Which of the crystals that contain gallium has the wanted band gap

The aim is to identify, among 10 crystals that contain gallium, a crystal with a band gap of 2.2 eV within 0.1 eV, calculating the band gap of one candidate after another with PBE+D3 in SIESTA 5.4.2. All structures were first relaxed with PBEsol, and the properties were then calculated on those geometries.

The candidates are listed below together with their known mean atomic mass.

```
candidate  structure  mean atomic mass (u)
GaAlSb2         P3m1                 85.06
AlGa2P3        I-4m2                 43.23
Al2GaInO6         Cm                 33.45
AlGaSbAs        Pmm2                 73.35
GaIn5N6         P3m1                 60.66
Ga5SbAs4        Imm2                 77.01
Ga5InP6           Cm                 54.11
Ga3In2N5         R3m                 50.88
Al2GaN3       Cmc2_1                 27.62
Ga8AsP7           Cm                 53.10
```

Among crystals that contain gallium, a higher mean atomic mass has generally gone together with a smaller band gap in earlier results, which helps to decide which candidate to try. The first candidate is GaIn5N6, with a calculated band gap of 0.0 eV. The value is too low, which points to a lower mean atomic mass. The next choice, Al2GaN3 at 27.62 u, yields 3.5 eV. Following a straight line through the last two results, the target should lie at a mean atomic mass of about 39.89 u. The nearest candidate still available is AlGa2P3, with 43.23 u, and it gives 1.6 eV. A linear estimate through the previous two points places the target at a mean atomic mass near 38.30 u. Of the untried candidates, Al2GaInO6 with 33.45 u lies closest and comes out at 2.2 eV. The result lies within the allowed deviation from the target, and this crystal ends the search.